This search concerns Si3SnC4 (P-43m): which strain along [111] under uniaxial stress gives a transverse strain of −0.23 %, within 0.03 %? Each run is a MACE-MPA-0 calculation in MACE. We can only run the calculations at -1.6, -0.8, +0.8 and +1.6 %.

The search opens with a run at −1.6 %, which gives 0.28 %. The current value is too high. From physics, a crystal that is stretched in one direction usually shrinks across it. That points us to −0.8 %, and the run gives 0.14 %. The linear estimate from the last two runs puts the target near +1.31 %. We run at +1.6 %, the closest setting available, and get −0.24 %. This is within the tolerance, so the search ends here.